The task is to find which of 11 crystals that contain oxygen has an elastic constant C33 of 157.3 GPa, within 10.0 GPa. We calculate the elastic constant C33 for one candidate at a time with CHGNet 0.3.0 in the chgnet package.

From earlier calculations we already know the volume per atom of every candidate. The values are collected here:

| candidate | structure | volume per atom (Å³) |
|---|---|---|
| TiVO4 | R-3m | 9.341 |
| In6MoO12 | R-3 | 12.764 |
| FeSbO4 | I4_1md | 11.523 |
| Ga2MoO6 | P4_2/mnm | 10.777 |
| WSi3Pb3O12 | R3 | 17.147 |
| TiRu2PbO6 | R3 | 12.090 |
| VIr3O6 | R3 | 10.933 |
| ScAsO4 | I-4 | 22.073 |
| Sr2MnSnO6 | P-3m1 | 14.614 |
| Mg5CoO6 | P3m1 | 12.305 |
| MoTeO6 | P4/mmm | 14.202 |

Earlier results for crystals that contain oxygen show that those with a larger volume per atom mostly have a lower elastic constant C33. We use this to guide the choice.

First we calculate Ga2MoO6 and get 315.5 GPa. To bring the result down, we choose Sr2MnSnO6, whose volume per atom of 14.614 Å³ is larger. Its result is 160.0 GPa. That matches the target within the tolerance, and the search ends with this crystal.